**Finding the biaxial strain in the (001) plane that gives GaAs (zinc blende) a chosen strain normal to the plane**

The aim is to find the biaxial strain in the (001) plane at which GaAs (zinc blende) has a strain normal to the plane of 0.896 %, within 0.200 %. The runs use r2SCAN in VASP. Calculations are available only at -2, -1, +1 and +2 %.

The first run is made at -2 %. The result is 1.807 %.

The last result was too high. In general, a crystal that is stretched in a plane usually gets thinner across it. This led to -1 % as the next setting, with a result of 0.875 %.

The result lies within the tolerance. No further runs were needed.